The task is to find an effective electron mass of 0.19 mₑ, within 0.03 mₑ, among 10 crystals of four elements. Candidates are calculated one at a time using PBE+rVV10L in VASP 6.6.1. All crystals entered the calculations in structures previously relaxed with PBEsol. Below is the band gap of each candidate, as obtained in earlier calculations.

| candidate | band gap (eV) |
|---|---|
| NaLiI2O6 (Pc) | 2.24 |
| MgCd5Se3S3 (P3m1) | 0.74 |
| Lu2ScAlO6 (I4/m) | 3.62 |
| LuNbPb2O6 (Fm-3m) | 2.38 |
| LaLu2AlO6 (I4/m) | 1.96 |
| Y2TaNbO8 (C2) | 3.62 |
| KNaMgF4 (I4mm) | 6.07 |
| BeCd5Se3S3 (P3m1) | 0.65 |
| SrCaSn2O6 (P4/mmm) | 1.62 |
| YNbPb2O6 (Fm-3m) | 2.26 |

For crystals of four elements, earlier results link a larger band gap to a larger effective electron mass in most cases. Candidates are picked with this in mind. The first candidate is MgCd5Se3S3, and its effective electron mass comes out as 0.10 mₑ. This is too low, so the next candidate has a larger band gap: SrCaSn2O6, with 1.62 eV. It gives 0.21 mₑ. That meets the target of 0.19 mₑ within the tolerance. The search ends here, after two runs.